What biaxial strain in the (001) plane brings the mean nearest-neighbour distance of BaSrZrTiO6 (F-43m) to 2.1505 Å, within 0.0020 Å? This was settled by calculations with CHGNet 0.3.0, using the chgnet package. Only -2.4, -1.6, -0.8 and 0 % are available as settings for these runs.

A value of 2.1852 Å was obtained from the first run, at 0 %. It is known that stretching a crystal usually moves its atoms apart. With the current value too high, the search was therefore moved to -0.8 %, where 2.1734 Å was found. By a linear estimate through the last two runs, about -2.35 % would be needed. At -2.4 %, the nearest setting available, 2.1497 Å was obtained. The tolerance is met by this value, so the search was concluded.